The task is to find, among 12 crystals that contain aluminium, a crystal with an effective hole mass of 0.084 mₑ, within 0.010 mₑ. We calculate the effective hole mass for one candidate after another, with PBE+D3(BJ) in CP2K. The crystal structures were not relaxed with the same method. That step had already been done with r2SCAN.

Before starting, it helps to recall the band gap of the candidates, known from earlier calculations:

```
candidate,band gap (eV)
Al4GaP5 (Imm2),1.632
MgAlInO4 (Imma),2.668
AlGa2In3As2P4 (Cm),0.681
Al2Ga3Sb5 (C2),0.591
Al3Ga2InAs2P4 (Cm),1.505
Al3SbAs2 (I-4m2),1.244
AlGa4As5 (R3m),0.636
AlGaInAsP2 (Cm),0.981
AlGaInSb3 (Cc),0.355
Al2B3Sb5 (C2),0.732
Al2In3Sb5 (C2),0.353
Al2GaAsP2 (Cm),1.541
```

The choice is guided by what earlier results show for crystals that contain aluminium. Within this group, a larger band gap mostly comes with a larger effective hole mass.

For MgAlInO4, the first crystal we calculate, the effective hole mass is 1.424 mₑ. Since the value is too high, the next candidate should have a smaller band gap. We take Al2In3Sb5, with 0.353 eV, which gives 0.065 mₑ. The last two results give a linear estimate. The target should lie at a band gap of about 0.385 eV. Among those left, AlGaInSb3 is closest at 0.355 eV. It yields 0.061 mₑ. The result for AlGaInSb3 moved away from the target, against the rule of thumb, so the band gap is not all that counts. We continue the search. We are below the target, and a crystal with a larger band gap comes next: Al2Ga3Sb5, at 0.591 eV. Its result is 0.087 mₑ. Since this falls within the tolerance, this crystal is the answer, found after four runs.